The aim was to find the strain along [001] under uniaxial stress for which the minimum direct gap of GeO2 (rutile) equals 3.355 eV within 0.030 eV. All runs used HSE06@PBE in GPAW. The structures entering these calculations had been optimized with PBE. Calculations are available only at the following settings: -4.5, -3, -1.5 and 0 %.

The first setting, -3 %, gives a value of 3.545 eV. This is too high, and since the direction of change is not yet known, a second run was made at -1.5 %. It gives 3.354 eV. The tolerance is thus satisfied, and the search terminates after two runs. The exact target of 3.355 eV corresponds, by interpolation between the runs, to about -1.51 %.